The question is which strain along [110] under uniaxial stress gives RbBiO3 (cubic perovskite) a mean nearest-neighbour distance of 2.2972 Å, within 0.0010 Å. It was answered by calculations with PBEsol in Quantum ESPRESSO 7.5. Calculations are available only at the following settings: -2.4, -1.6, -0.8 and 0 %.

The first run, at 0 %, gives 2.3086 Å. The value so far is too high. Since stretching a crystal usually moves its atoms apart, the next setting to try is -1.6 %, which gives 2.2936 Å. With the target bracketed by -1.6 % and 0 %, the next setting is -0.8 %, between them. The result is 2.3010 Å. Here the available settings are simply too coarse. The target of 2.2972 Å falls between neighbouring settings -1.6 % and -0.8 %, and neither result is within the tolerance. Interpolating in a straight line gives about -1.21 %. The closest actual result is 2.2936 Å, for -1.6 %.